In this exercise I search 8 crystals of space group P4/mmm that contain platinum for a density of 9.9 g/cm³, within 0.3 g/cm³, calculating one candidate at a time with PBE in VASP. For each candidate I already have the mean atomic mass, shown in the table below.

| candidate | mean atomic mass (u) |
|---|---|
| NiPt | 127 |
| TlPt5As | 179 |
| LiZrPt6 | 159 |
| FePtIr6 | 176 |
| GaFe6Pt | 75 |
| GaCu6Pt | 81 |
| PtRh | 149 |
| MnCo2Ni2Pt2Ru | 98 |

Among crystals of space group P4/mmm that contain platinum, earlier results show that a higher mean atomic mass mostly comes with a higher density. So I use the mean atomic mass to decide which candidate to try.

1. Starting with LiZrPt6, I find 16.9 g/cm³.
2. Too high. The next candidate should have a lower mean atomic mass, so I pick GaCu6Pt (81 u), which gives 10.4 g/cm³.
3. From a linear estimate through the last two results, I expect the target near a mean atomic mass of 75 u. The closest remaining candidate is GaFe6Pt, at 75 u. It yields 10.0 g/cm³.

It matches the target of 9.9 g/cm³ within the tolerance, so this is the crystal I was looking for.